Which of 12 crystals of space group I4_1/amd that contain nitrogen has a maximum zone-centre phonon frequency without LO shift of 617.3 cm⁻¹, within 5.0 cm⁻¹? The maximum zone-centre phonon frequency without LO shift is calculated for one candidate at a time with PET-OMat-S in UPET 0.3.1.

For each candidate the mean atomic mass is known beforehand:

```
candidate,mean atomic mass (u)
W2N,127
HfZnN2,68
Ti2N,37
ZrHfN2,74
Al2N,23
LuAlN2,57
HfCdN2,80
YAlN2,36
HfNiN2,66
BaLi4N2,28
MgHfN2,58
HfCuN2,68
```

The choice is guided by earlier results for crystals of space group I4_1/amd that contain nitrogen, in which the maximum zone-centre phonon frequency without LO shift is mostly lower where the mean atomic mass is higher. For YAlN2, the first candidate, the maximum zone-centre phonon frequency without LO shift comes out as 630.1 cm⁻¹. Too high, so the search turns to a higher mean atomic mass, choosing Ti2N (37 u), which gives 615.3 cm⁻¹. This meets the target of 617.3 cm⁻¹ within the tolerance, so the crystal is the one looked for.